## Screening of films with (010) faces for surface energy

Among 11 films with (010) faces, a crystal is sought whose surface energy equals 0.575 J/m², within 0.030 J/m². Each candidate is calculated in turn with PET-MAD-S 1.6+D3(BJ) in UPET. For each candidate, the mean nearest-neighbour distance is known from earlier calculations and is given here.

| candidate | crystal structure | film | mean nearest-neighbour distance (Å) |
|---|---|---|---|
| CaC2(010) | C2/c | 6.1 Å | 1.660 |
| SrF2(010) | Pnma | 3.8 Å | 2.372 |
| Li5AlO4(010) | Pmmn | 6.4 Å | 1.800 |
| NaLi2Sc3N3Cl3(010) | Cm | 10.0 Å | 2.169 |
| Ba2LaNbO6(010) | C2/m | 9.2 Å | 2.150 |
| ZnCdSeS(010) | Pmc2_1 | 14.1 Å | 2.405 |
| Al2GaAs2P(010) | Cm | 4.0 Å | 2.336 |
| Cd4SeS3(010) | Cm | 4.2 Å | 2.475 |
| CaF2(010) | Pnma | 3.6 Å | 2.229 |
| Al2In2BAs5(010) | Cm | 6.0 Å | 2.326 |
| Al2GaInN4(010) | Cm | 4.9 Å | 1.864 |

Earlier results for films with (010) faces show that those with a larger mean nearest-neighbour distance mostly have a lower surface energy, and this guides the choice. The search starts with Al2In2BAs5(010), whose surface energy is found to be 0.829 J/m². The value is above the target. Moving to a larger mean nearest-neighbour distance, the search turns to ZnCdSeS(010) (2.405 Å), which gives 0.558 J/m². The result matches the target of 0.575 J/m² within the tolerance, so this is the crystal that was looked for.